We search 8 lead-doped crystals for a substitution energy of 1.95 eV, allowing 0.07 eV either way. One candidate at a time, the substitution energy is calculated with LDA in GPAW 26.7.0. The table below gives the change in volume per atom for each candidate, taken from earlier calculations.

```json
[
  {"candidate": "AlIn5As6", "crystal structure": "P3m1", "defect": "Pb-doped, cell of 36 atoms", "change in volume (%)": 1.2},
  {"candidate": "Al3InC3", "crystal structure": "P-6m2", "defect": "Pb-doped, cell of 28 atoms", "change in volume (%)": 0.4},
  {"candidate": "GaAlAs2", "crystal structure": "P3m1", "defect": "Pb-doped, cell of 48 atoms", "change in volume (%)": 1.8},
  {"candidate": "WMoSi3Ge", "crystal structure": "P4mm", "defect": "Pb-doped, cell of 24 atoms", "change in volume (%)": 5.9},
  {"candidate": "Al10WMo", "crystal structure": "P312", "defect": "Pb-doped, cell of 36 atoms", "change in volume (%)": 2.0},
  {"candidate": "Al4AsP3", "crystal structure": "Amm2", "defect": "Pb-doped, cell of 32 atoms", "change in volume (%)": 2.0},
  {"candidate": "GaCuSe2", "crystal structure": "I-42d", "defect": "Pb-doped, cell of 32 atoms", "change in volume (%)": 2.7},
  {"candidate": "Li2AgSn", "crystal structure": "Heusler", "defect": "Pb-doped, cell of 32 atoms", "change in volume (%)": 0.8}
]
```

Among lead-doped crystals, a larger change in volume per atom usually goes with a higher substitution energy, according to earlier results. This helps us decide which candidate to try next. The first candidate is Pb-doped WMoSi3Ge, and its substitution energy comes out at 7.33 eV. The result is above the target. We therefore move to a smaller change in volume per atom and try Pb-doped GaAlAs2 (1.8 %), which gives 2.00 eV. With that, this crystal meets the target of 1.95 eV, and no further candidates need checking.